Using SevenNet with SevenNet-0, I searched for the share of S replaced by P at which the lattice parameter c of NaCrS2 (R-3m) comes to 19.5434 Å, within 0.0100 Å. The runs are limited to the following settings: 0, 7.14, 12.5 and 25 %.

Starting at 12.5 % gives 19.5736 Å. The value is above the target, but one run says nothing about the slope. A second run at 25 % gives 19.7809 Å. The result got worse, so the next run is on the other side, at 7.14 %, with 19.5429 Å. Close enough to the target of 19.5434 Å. Done after three runs. An interpolation between runs puts exactly 19.5434 Å at about 7.23 %.